At what biaxial strain in the (001) plane is the mean nearest-neighbour distance of MgSc2Ga2 (P4/mbm) equal to 2.7061 Å, within 0.0007 Å? We settle this with r2SCAN calculations in VASP. In this set of calculations, runs are possible at 0, +0.5, +1 and +1.5 % and nowhere in between.

We start at 0 % and get 2.7015 Å.
The current value is too low. From physics, stretching a crystal usually moves its atoms apart, so the search moves on to +0.5 %. The result is 2.7061 Å.
That meets the target, so we stop after two runs.